## Crystals of three elements: screening for a given minimum direct gap

Which of these 8 crystals of three elements has a minimum direct gap of 0.55 eV, within 0.10 eV? I calculated the minimum direct gap with PBEsol in GPAW, one candidate at a time. Structure relaxation was done earlier with PBE, and I kept those structures here.

This table gives the mean atomic mass of each candidate, known before the search.

| candidate | mean atomic mass (u) |
|---|---|
| InTlTe2 (I4/mcm) | 143.60 |
| CaCO3 (Ama2) | 20.02 |
| SrTiO3 (P4mm) | 36.70 |
| HfSn3S8 (R-3m) | 65.92 |
| Ge3SnO8 (Cmmm) | 38.72 |
| MgPbSe2 (P3m1) | 97.36 |
| La2CrO6 (I-42m) | 47.31 |
| GeCO4 (F-43m) | 24.77 |

Earlier results for crystals of three elements show that those with a higher mean atomic mass mostly have a smaller minimum direct gap. I used this to guide the choice.

1. I started with HfSn3S8, which gives 0.71 eV.
2. To bring the value down I chose MgPbSe2, with a higher mean atomic mass (97.36 u). It gives 1.63 eV.
3. MgPbSe2 did not follow the rule of thumb and moved away from the target, so mean atomic mass alone does not decide it. The search goes on. To bring the value down I chose InTlTe2, with a higher mean atomic mass (143.60 u). It gives 0.65 eV.

This crystal fits the target within the tolerance, and I stopped the search after three runs.